At which strain along [001] under uniaxial stress does the transverse strain of PdPtSi2 (Pmc2_1) come to -0.27 %, within 0.06 %? Calculations with r2SCAN, carried out in GPAW, are used to answer this. Calculations can be carried out only at the following settings: -2, -1, +1 and +2 %.

Starting at -1 %, the calculation gives 0.32 %.

The result so far is too high, and since a crystal that is stretched in one direction usually shrinks across it, the setting +1 % is the appropriate next step. It gives -0.29 %.

The result agrees with the target of -0.27 % within the tolerance, so the search is complete after two runs.

An interpolation between the runs places the exact value of -0.27 % at about +0.93 %.